Target: a minimum direct gap of 1.061 eV, within 0.090 eV. Candidates: 15 crystals that contain zinc. Method: r2SCAN in GPAW, one candidate at a time.

Earlier calculations provide the formation energy for all candidates, as listed here.

| candidate | structure | formation energy (eV/atom) |
|---|---|---|
| Zn2CdS3 | Cmc2_1 | -0.942 |
| MgZnCd2S4 | Cm | -1.059 |
| ZnSe | zinc blende | -0.854 |
| HgZnTe2 | R3m | -0.377 |
| Zn2Cd2Te2SeS | Pmm2 | -0.663 |
| ZnCdHgTe3 | Cm | -0.447 |
| ZnHg2Te3 | Imm2 | -0.336 |
| ZnInSbTe | R3m | -0.371 |
| ZnCdHgSe3 | Cm | -0.620 |
| ZnCdHgS3 | Cm | -0.683 |
| Zn2FeH6 | Fm-3m | 0.117 |
| ZnGeO3 | R-3c | -1.492 |
| Mg5ZnO6 | P4/mmm | -2.725 |
| Zn5HgTe3S3 | P3m1 | -0.597 |
| Na3LiZn2S4 | Imm2 | -1.116 |

In earlier results for crystals that contain zinc, the formation energy and the minimum direct gap mostly move in opposite directions. A higher formation energy points to a smaller minimum direct gap. This guides the search.

1. The search begins with ZnCdHgTe3, which gives 0.730 eV.
2. Below the target, so we move to a lower formation energy. Zn2Cd2Te2SeS has -0.663 eV/atom and gives 0.996 eV.

This is the crystal the search looked for.